We look for the biaxial strain in the (0001) plane at which MgGeN2 (R-3m) has a mean nearest-neighbour distance of 2.063 Å. A result within 0.003 Å of this counts as a match. All runs use PET-MAD-S 1.6+D3(BJ) in UPET. The settings available to us are limited to -1.5, 0, +1.5 and +3 %, so the search has to stay within these values.

As a starting point we choose −1.5 %, and the calculation gives 2.043 Å.

Let us use what we know from physics. The current value is too low, and stretching a crystal usually moves its atoms apart. That points us toward 0 %, and the calculation gives 2.062 Å.

That result lies within the tolerance, and we can stop here. The search took two runs.